**Screening of crystals of space group I4/mmm for a given elastic constant C33**

This search aims to identify, among 9 crystals of space group I4/mmm, one whose elastic constant C33 equals 628 GPa within 20 GPa. The elastic constant C33 of each candidate is computed individually with MACE-MPA-0 in MACE 0.3.16.

Earlier calculations provide the volume per atom for every candidate. These values are given in the following table.

```
candidate  volume per atom (Å³)
Zr2HfN3                  12.056
Ce2CuS4                  20.841
Fe4Ni4Ir                 11.926
CoPd8                    15.048
V2WC3                     9.558
Ni2IrSi6                 14.163
Hf2Mo3N5                 11.085
BaRu2Bi2                 25.506
Rb2PtH4                  21.043
```

Earlier results for crystals of space group I4/mmm show that those with a larger volume per atom mostly have a lower elastic constant C33. This guides the choice of candidates. Beginning with Hf2Mo3N5, the calculation yields an elastic constant C33 of 471 GPa. Since the value falls short of the target, the next candidate should have a smaller volume per atom. The calculation for V2WC3, whose volume per atom is 9.558 Å³, gives 626 GPa. This satisfies the tolerance, so the crystal is the one sought. The search required two runs in total.